## Target mean nearest-neighbour distance of NbMo (Cmmm): determination of the pressure

The pressure is sought at which NbMo (Cmmm) has a mean nearest-neighbour distance of 2.723 Å within 0.003 Å. Each run is an LDA calculation in Quantum ESPRESSO 7.5. Calculations are available only at 0, 4, 8 and 16 GPa.

The search begins at 0 GPa, giving 2.736 Å. The value so far is too high. Since pressure usually brings the atoms closer together, the next setting is 4 GPa, which gives 2.722 Å. The target 2.723 Å is met within the tolerance, which ends the search after two runs. Interpolation between the runs puts exactly 2.723 Å at about 3.71 GPa.